Which of the crystals of space group Pm has the wanted minimum direct gap

Here is a search problem. Which of these 9 crystals of space group Pm has a minimum direct gap of 0.902 eV to within 0.030 eV? We answer it with GPAW at the TASK level, one candidate after another. All crystal structures were first relaxed with rev-vdW-DF2, and the calculations were then done on those structures. The table below gives the mean atomic mass of each candidate, which is known beforehand.

```json
[
  {"candidate": "Ge5Sn3TeSe7", "mean atomic mass (u)": 87.5},
  {"candidate": "Sn3Pb5TeSe7", "mean atomic mass (u)": 129.5},
  {"candidate": "GeSnTeSe", "mean atomic mass (u)": 99.5},
  {"candidate": "Zn5Sn3TeSe7", "mean atomic mass (u)": 85.2},
  {"candidate": "Ge4TeSe2S", "mean atomic mass (u)": 76.0},
  {"candidate": "Ge4Se3S", "mean atomic mass (u)": 69.9},
  {"candidate": "Mo4Te7S", "mean atomic mass (u)": 109.1},
  {"candidate": "Ge2Sn2TeSe3", "mean atomic mass (u)": 93.4},
  {"candidate": "Ge2Sn2TeSeS2", "mean atomic mass (u)": 81.7}
]
```

Among crystals of space group Pm, a higher mean atomic mass has mostly gone with a smaller minimum direct gap in earlier results, which tells us where to look. The first candidate is Ge4TeSe2S. Its minimum direct gap comes out as 1.203 eV. Since the result exceeds the target, the next candidate has a higher mean atomic mass. This is Ge5Sn3TeSe7 (87.5 u), which gives 1.170 eV. That's above the target. Next is Ge2Sn2TeSe3, whose mean atomic mass is higher at 93.4 u, and it gives 1.155 eV. Too high a result points to a higher mean atomic mass, and Mo4Te7S, at 109.1 u, is calculated next, yielding 0.873 eV. That matches the target of 0.902 eV, so the search ends with this crystal.